# Finding a crystal with a given elastic constant C11 among crystals of space group I4/m

Using MACE-MPA-0 in MACE, we look for a crystal with an elastic constant C11 of 136 GPa, within 10 GPa, among 9 crystals of space group I4/m. The candidates are calculated one by one.

From earlier calculations we already know the volume per atom of every candidate. Here they are:

| candidate | volume per atom (Å³) |
|---|---|
| Sr5TeSe4 | 32.5 |
| Mg4ZnO5 | 9.7 |
| Zr5CN4 | 12.4 |
| Mg4ZnSe5 | 20.5 |
| ZnCd4O5 | 12.9 |
| Mg4ZnS5 | 17.5 |
| Sc4InN5 | 11.7 |
| Ag4Mo | 17.5 |
| Sr2TiIrS6 | 21.0 |

To choose the next candidate, we use a trend seen in earlier results for crystals of space group I4/m: those with a larger volume per atom mostly have a lower elastic constant C11.

1. First we calculate Sr5TeSe4 and obtain 82 GPa.
2. Since we are below the target, we move to a smaller volume per atom and try Sr2TiIrS6, with a volume per atom of 21.0 Å³. This gives 123 GPa.
3. Too low. Next is Mg4ZnS5, whose volume per atom is smaller, at 17.5 Å³. Its result is 130 GPa.

This is within the tolerance, so this crystal is the one we were looking for.